For TiMo3N4 (P-3m1), a mean nearest-neighbour distance of 2.1307 Å is targeted, with a tolerance of 0.0020 Å. The biaxial strain in the (0001) plane is varied, and each setting is calculated with LDA in GPAW 26.7.0. Each calculation must use one of the settings -2, -1, 0, +1 and +2 %. Settings outside this list are not available.

Starting at -1 %, the calculation returns 2.1146 Å. It is known that stretching a crystal usually moves its atoms apart. With the current value too low, this fixes the side on which the next setting lies. The run at +1 % gave 2.1311 Å. The result meets the target of 2.1307 Å within the tolerance. No further run is needed, and the search ends after two runs.